Selecting a crystal with a set effective electron mass from crystals that contain zinc

Goal: an effective electron mass of 0.48 mₑ, within 0.02 mₑ, among 9 crystals that contain zinc. One candidate per run, calculated with AM05 in SIESTA. Each candidate's minimum direct gap, as obtained in earlier calculations, is given here.

| candidate | structure | minimum direct gap (eV) |
|---|---|---|
| Zn6Se5S | P3m1 | 1.6 |
| MgZnSe2 | P6_3mc | 1.7 |
| ZnCdPbSe3 | P3m1 | 1.5 |
| Mg3ZnSn2O8 | R-3m | 1.2 |
| Zn2HgS3 | P3m1 | 0.8 |
| ZnBe3SO3 | Pm | 1.7 |
| RbZn2BCl2O3 | R32 | 4.5 |
| MgZnO2 | P4/mmm | 2.8 |
| ZnCdSe2 | R3m | 0.8 |

Within crystals that contain zinc, candidates with a larger minimum direct gap have mostly shown a larger effective electron mass in earlier results, which directs the selection. ZnCdSe2 comes first and gives 0.08 mₑ. Next, with a larger minimum direct gap: RbZn2BCl2O3 (4.5 eV), giving 0.49 mₑ. The search stops here, since this crystal matches 0.48 mₑ.